The task is to find the biaxial strain in the (111) plane that brings the Fermi velocity of In2Au (antifluorite) to 10.96 ×10⁵ m/s. A deviation of up to 0.01 ×10⁵ m/s is accepted. We use WC+SOC in FLEUR. Before these calculations, the structures were relaxed with a different method, PBEsol. We can compute results at 0, +1, +2 and +3 %, and at no other setting.

A first run at +3 % gives 10.89 ×10⁵ m/s. The search started from an extreme setting. That run gave a value that was too low. All remaining settings therefore lie on one side. The next choice was +1 %, which gave 10.99 ×10⁵ m/s. A straight line through the last two runs reaches the target at about +1.6 %. The nearest available setting is +2 %. It gives 10.92 ×10⁵ m/s. The search ends without a match. The settings +1 % and +2 % are neighbours, and the target of 10.96 ×10⁵ m/s lies between their results. Neither result is within the tolerance. The closest is +1 %, with 10.99 ×10⁵ m/s. A straight line between the two results reaches the target at about +1.4 %.